## Step by step: choosing the thickness of a film with (111) faces for a wanted band gap in Mg2Ge (antifluorite)

Here we want to know what thickness of a film with (111) faces brings the band gap of Mg2Ge (antifluorite) to 1.225 eV, within a tolerance of 0.020 eV. Each step is a calculation with HSE06@PBE using GPAW 26.7.0. As a preparation step, all crystal structures were relaxed with r2SCAN. You cannot pick any value you like here. Runs are possible at 3.7, 7.3, 11 and 14.7 Å, and at no other settings.

Our first try is at 14.7 Å, and it gives 0.851 eV. With the first run at the end of the range and its value too low, the settings on one side are all that is left. The run with 11 Å gives 0.955 eV. Since the last step helped but did not go far enough, we continue to 7.3 Å, which yields 1.163 eV. The direction was right, yet the step was too small. Going on to 3.7 Å gives 1.216 eV. Here the result matches the target of 1.225 eV within the tolerance, and the search ends.